# Data on SiO2 (I4_1/amd): birefringence versus strain along [001] under uniaxial stress

Calculations with PBEsol+D3(BJ) in Quantum ESPRESSO 7.5 were used to determine at which strain along [001] under uniaxial stress the birefringence of SiO2 (I4_1/amd) comes to 0.014, within 0.001. The geometries were taken from an earlier relaxation with PBEsol. Runs are available at -2, -1, 0, +1 and +2 % and at no other settings, which means the setting in question can only be one of these.

At 0 %, the first value obtained is 0.017. Being too high, this value calls for a second run to settle the direction, made at -1 % and giving 0.014. With 0.014 at -1 %, the target of 0.014 is met, after two runs in total.